We search 11 crystals of space group P4/mmm for one with a density of states near the Fermi level of 0.587 states/eV per atom (to within 0.010 states/eV per atom), calculating candidates one by one with TPSS in VASP. Earlier calculations provide the following mean nearest-neighbour distances for the candidates.

| candidate | mean nearest-neighbour distance (Å) |
|---|---|
| NbRu3Si2 | 2.54 |
| Ru3WSi2 | 2.53 |
| La2TiRuO6 | 2.11 |
| TiTaC2 | 2.20 |
| Sr2TiNbO6 | 2.16 |
| TaW2Mo3 | 2.74 |
| CaPbBi2 | 3.47 |
| Mn2CoPt | 2.54 |
| TaNbC2 | 2.25 |
| BaTaAsO2 | 2.37 |
| ZnAg | 2.71 |

For crystals of space group P4/mmm, earlier results suggest that the density of states near the Fermi level is mostly higher where the mean nearest-neighbour distance is larger, and the search follows this trend.

The first candidate is Ru3WSi2, with a density of states near the Fermi level of 0.369 states/eV per atom. Since the value falls short, we try CaPbBi2, whose mean nearest-neighbour distance is larger at 3.47 Å. It gives 0.585 states/eV per atom. That matches the target of 0.587 states/eV per atom, so this is the crystal sought.